The Drude plasma energy of crystals of space group I4/mmm that contain boron: locating a match

Among 11 crystals of space group I4/mmm that contain boron, which one has a Drude plasma energy of 3.105 eV (within 0.060 eV)? We compute candidates singly with PBE in VASP. Earlier calculations give the volume per atom of each candidate, as the following table lists.

| candidate | volume per atom (Å³) |
|---|---|
| BaRh2B2 | 17.645 |
| LaRh2B2C | 13.078 |
| LaCo2B2 | 13.264 |
| Sc2BC2 | 11.922 |
| BaZn2B2 | 17.358 |
| BaGa2B2 | 17.547 |
| LaNi2B2C | 11.771 |
| LuNi2B2C | 10.619 |
| Sc2Si2B | 18.326 |
| BaIr2B2 | 17.933 |
| YNi2B2C | 10.894 |

Earlier results for crystals of space group I4/mmm that contain boron show that those with a larger volume per atom mostly have a lower Drude plasma energy. We use this to guide the choice. First we compute YNi2B2C and find a Drude plasma energy of 4.532 eV. That is too high, so we take a crystal with a larger volume per atom: BaIr2B2, with 17.933 Å³. It gives 3.146 eV. The result satisfies the target 3.105 eV, so the search ends here. It takes two runs.